Goal: a minimum direct gap of 1.28 eV, within 0.05 eV, among 9 crystals of space group Pm that contain phosphorus. Candidates are calculated singly with PBE in VASP 6.6.1.

Table: volume per atom for each candidate, taken from earlier calculations.

| candidate | volume per atom (Å³) |
|---|---|
| Al3GaP2N2 | 15.207 |
| Ga2In4AsP5 | 24.952 |
| TaNbP2O10 | 13.614 |
| GaIn3P4 | 24.967 |
| AlGa3As2P2 | 22.210 |
| Al3InAs2P2 | 23.466 |
| AlGa6InP8 | 21.502 |
| AlGa2TlP4 | 22.508 |
| AlGa5P6 | 20.850 |

Guide for the search: in earlier results for crystals of space group Pm that contain phosphorus, a larger volume per atom mostly came with a smaller minimum direct gap.

The first candidate is AlGa2TlP4, with a minimum direct gap of 0.70 eV.

Below the target: the next choice is AlGa5P6, with a smaller volume per atom of 20.850 Å³, giving 1.68 eV.

Joining the last two results by a straight line gives a volume per atom of about 21.527 Å³. Among those left, AlGa6InP8, at 21.502 Å³, is nearest. Its result is 1.30 eV.

This crystal is the one sought, and the search ends.